Calculations with r2SCAN in VASP are used to find a pressure for Mg6Sb3As (R-3m). At that setting, the density should equal 3.629 g/cm³ within 0.010 g/cm³. The choice of setting is limited. A run can be made at 0, 1, 2, 3 and 4 GPa only.

A first calculation at 0 GPa yields 3.549 g/cm³. The current value is too low. We recall that pressure raises the density. This points to 2 GPa as the next setting, and the calculation gives 3.694 g/cm³. On a linear estimate, the target lies at about 1.1 GPa. The nearest setting we can use is 1 GPa. There the value is 3.624 g/cm³. The target of 3.629 g/cm³ is thus met. The search required three runs.